## Searching crystals of space group Pmma for a target Fermi velocity

Which of 13 crystals of space group Pmma has a Fermi velocity of 4.167 ×10⁵ m/s, within 0.090 ×10⁵ m/s? Candidates were calculated one after another with HSE06 in the unnamed plane-wave code. The table below lists the known mean atomic mass of each candidate.

| candidate | mean atomic mass (u) |
|---|---|
| NiW | 121.27 |
| PtMo | 145.52 |
| RuW | 142.45 |
| VPt | 123.01 |
| IrW | 188.03 |
| CoMo | 77.44 |
| CoW | 121.39 |
| CuW | 123.69 |
| TiIr | 120.04 |
| TiPd | 77.14 |
| NiMo | 77.32 |
| IrMo | 144.09 |
| RuMo | 98.51 |

For crystals of space group Pmma, earlier results indicate that the Fermi velocity is mostly higher where the mean atomic mass is higher. This served as a guide in the search.

The first candidate, NiW, gives a Fermi velocity of 4.652 ×10⁵ m/s.

Next, RuMo was chosen for its lower mean atomic mass of 98.51 u, since the previous value was too high. It yields 4.273 ×10⁵ m/s.

Being too high, the value calls for a lower mean atomic mass. For NiMo, with 77.32 u, the result is 4.202 ×10⁵ m/s.

No other candidates were needed, because this crystal meets the target of 4.167 ×10⁵ m/s within the tolerance.